Sought: the biaxial strain in the (0001) plane at which LuMnIn2Ni4 (R-3m) has a density of 9.52 g/cm³, within 0.01 g/cm³. Calculated with PBE in VASP. Calculations can be run at -0.8, 0, +0.8 and +1.6 % only.

The search starts at 0 %, with a result of 9.43 g/cm³. So far the result is too low, and because stretching a crystal usually lowers its density, the search moves to -0.8 %: 9.52 g/cm³. That is close enough to the target, so the search stops here.